# Finding the pressure at which MoP (WC type) reaches a chosen basal-plane thermal expansion coefficient at 300 K

Calculations with PBEsol in VASP are used to find out which pressure brings the basal-plane thermal expansion coefficient at 300 K of MoP (WC type) to 5.27 ×10⁻⁶/K, to within 0.05 ×10⁻⁶/K. Only a fixed set of settings is available for the runs, namely 0, 2, 4, 6 and 8 GPa.

Starting at 2 GPa, the calculated value is 4.99 ×10⁻⁶/K.

The result lies below the target, but with only one run it is not clear which way to move. A second run at 0 GPa gives 5.27 ×10⁻⁶/K. This is within the tolerance of the target, so the search ends here.